The aim was to find the biaxial strain in the (001) plane at which the density of NiPd2PtSi4 (Pm) reached 8.461 g/cm³ within 0.020 g/cm³. This was determined from PBEsol calculations in VASP 6.6.1. The grid of settings comprised -1.5, 0, +1.5 and +3 % only.

A first calculation was made at 0 % and gave 8.603 g/cm³. Because stretching a crystal usually lowers its density, and the result up to that point was too high, +1.5 % was chosen next. It gave 8.473 g/cm³. The value was within the tolerance, and the search was complete after two runs.